### Selecting from crystals of space group Amm2 by refractive index

Calculations with PBE in VASP 6.6.1 are used to find which of 13 crystals of space group Amm2 has a refractive index of 1.87 to within 0.02, treating one candidate at a time. Values of the band gap from earlier calculations are available for all candidates and are collected below.

| candidate | band gap (eV) |
|---|---|
| SnPbO3 | 0.8 |
| Ca2ZrTiO6 | 3.0 |
| CaTi2PbO6 | 2.3 |
| Ag5PS4Cl2 | 1.3 |
| BaTi2PbO6 | 2.5 |
| BaSrZr2O6 | 3.2 |
| SiPN3 | 1.3 |
| NaLiMg2V2O8 | 3.5 |
| KLaTi2O6 | 2.1 |
| WMoO6 | 1.4 |
| MgCd3S4 | 1.5 |
| CaTi2SnO6 | 1.8 |
| Sr2Bi2BrClO4 | 3.2 |

Earlier results for crystals of space group Amm2 show that those with a larger band gap mostly have a lower refractive index. This guides the choice of candidates. The first candidate is SiPN3, with a calculated refractive index of 2.08. To bring the result down, a candidate with a larger band gap is needed. The next calculation is for CaTi2PbO6, with a band gap of 2.3 eV, and gives 2.34. The result for CaTi2PbO6 departs from the expected trend and lies further from the target. This indicates that the band gap alone does not govern the outcome. The search proceeds nonetheless. As the value is too high, a candidate with a larger band gap is selected, namely NaLiMg2V2O8, with 3.5 eV. Its result is 1.86. With this result inside the tolerance, the search identifies this crystal as the one sought.